### Mean nearest-neighbour distance of KZr2BiO6 (C2/m) as a function of biaxial strain in the (010) plane

The aim is to find the biaxial strain in the (010) plane for which KZr2BiO6 (C2/m) has a mean nearest-neighbour distance of 2.1313 Å, with a tolerance of 0.0010 Å. Each run is a calculation with MACE-MPA-0 in MACE. Keep in mind that runs exist for -0.75, 0, +0.75 and +1.5 % only.

The first run, at −0.75 %, gives 2.1158 Å.
The value so far is too low. Since stretching a crystal usually moves its atoms apart, the next run moves to +0.75 %, which gives 2.1287 Å.
The step helped but did not reach the target, so we continue in the same direction to +1.5 %. The result is 2.1357 Å.
Neither +0.75 % nor +1.5 %, which are adjacent settings, gives a result within the tolerance, although 2.1313 Å falls between their results. Of the two, +0.75 % is closer, with 2.1287 Å. A linear estimate places the crossing at about +1.03 %.

The table below lists every run described above, in the order in which it was made.

\begin{tabular}{lr}
\hline
strain (\%) & mean nearest-neighbour distance (Å) \\
\hline
-0.75 & 2.1158 \\
0.75 & 2.1287 \\
1.5 & 2.1357 \\
\hline
\end{tabular}